This section seeks the share of N replaced by C at which Nb4N5 (I4/m) attains a formation energy of -1.0207 eV/atom, to within 0.0500 eV/atom, using PET-OMat-S as implemented in UPET. Calculations are available only at 0, 20, 60, 80 and 100 %, so the answer can be given only in terms of these settings.

Starting at 80 %, the first run returns -0.2404 eV/atom. With the value too high and only one point available, it is unclear which way the setting should move, so a further run is made at 100 %, where the result is -0.0504 eV/atom. The last step went the wrong way, so the next run is made on the other side, at 20 %, giving -0.8036 eV/atom. The last step went in the right direction but not far enough, so the next run is made further on, at 0 %, giving -0.9997 eV/atom. This falls within the tolerance around the target of -1.0207 eV/atom, so the search closes after four runs.